Which pressure gives BaSe (rock salt) a maximum zone-centre phonon frequency without LO shift of 107.8 cm⁻¹, within 0.4 cm⁻¹? Runs with r2SCAN in GPAW settle it. Runs are possible only at the following settings: 0, 0.5, 1 and 1.5 GPa.

The first run, at 1 GPa, gives 113.7 cm⁻¹. Too high. One point gives no direction, so the next run is at 1.5 GPa, with 116.3 cm⁻¹. The last two results, joined by a straight line, hit the target at about -0.13 GPa. A run at 0 GPa, the nearest setting, gives 107.7 cm⁻¹. The result lies within the tolerance, so no further run is needed.